Problem: find one of 17 crystals that contain oxygen with a band gap of 5.103 eV, allowing 0.200 eV. Calculations use PBE0@PBE in GPAW, one candidate at a time. Before the calculations, each structure was relaxed using PBEsol.

The table lists the known mean atomic mass of every candidate.

```json
[
  {"candidate": "Li7NbO6", "structure": "R3", "mean atomic mass (u)": 17},
  {"candidate": "CdAl2O4", "structure": "spinel", "mean atomic mass (u)": 33},
  {"candidate": "LiNbO3", "structure": "C2/m", "mean atomic mass (u)": 30},
  {"candidate": "GaPO4", "structure": "P3_121", "mean atomic mass (u)": 27},
  {"candidate": "Mg2SiSnO6", "structure": "R3", "mean atomic mass (u)": 29},
  {"candidate": "K2BrClO6", "structure": "Cm", "mean atomic mass (u)": 29},
  {"candidate": "Bi2SO2", "structure": "I4/mmm", "mean atomic mass (u)": 96},
  {"candidate": "Sr3MgO4", "structure": "Pm-3m", "mean atomic mass (u)": 44},
  {"candidate": "GaInO3", "structure": "R-3", "mean atomic mass (u)": 47},
  {"candidate": "SiO2", "structure": "rutile", "mean atomic mass (u)": 20},
  {"candidate": "LiTaO3", "structure": "R3c", "mean atomic mass (u)": 47},
  {"candidate": "Si2SnO6", "structure": "C2", "mean atomic mass (u)": 30},
  {"candidate": "NaBrO3", "structure": "P2_13", "mean atomic mass (u)": 30},
  {"candidate": "BaCaZrHfO6", "structure": "Pmmm", "mean atomic mass (u)": 54},
  {"candidate": "GaInO3", "structure": "P6_3/mmc", "mean atomic mass (u)": 47},
  {"candidate": "WO3", "structure": "P4/nmm", "mean atomic mass (u)": 58},
  {"candidate": "BaSrO2", "structure": "P4/mmm", "mean atomic mass (u)": 64}
]
```

Among crystals that contain oxygen, a higher mean atomic mass mostly goes with a smaller band gap, according to earlier results. The search uses this rule. For BaSrO2, the first candidate, the calculation gives 4.447 eV. This is too low, so a crystal with a lower mean atomic mass is tried next: WO3, whose mean atomic mass is 58 u. It gives 2.828 eV. The rule of thumb fails for WO3: its result is further from the target. The mean atomic mass does not account for everything, so the search goes on. To bring the value up, a crystal with a lower mean atomic mass is needed. LiNbO3, with a mean atomic mass of 30 u, gives 6.348 eV. The line through the two most recent results reaches the target near a mean atomic mass of 40 u. We take Sr3MgO4 (44 u) and obtain 4.376 eV. A linear estimate based on the last two runs points to a mean atomic mass of about 39 u. CdAl2O4, at 33 u, is the nearest remaining choice and gives 5.130 eV. The condition is satisfied, and the search is complete after five runs.